Question: for which biaxial strain in the (0001) plane is the mean nearest-neighbour distance of Pb3Se2S (P-3m1) equal to 3.028 Å, within 0.001 Å? I settle it with calculations at the r2SCAN level in VASP. I can only carry out calculations at -1.5, -0.75, 0, +0.75 and +1.5 % and at no other setting.

A first run at 0 % yields 3.043 Å. With the value too high, I use the fact that stretching a crystal usually moves its atoms apart and pick −0.75 % next. This gives 3.035 Å. A straight line through the last two runs reaches the target at about −1.41 %. The nearest available setting is −1.5 %, which gives 3.028 Å. This is within the tolerance, so the search ends here after three runs.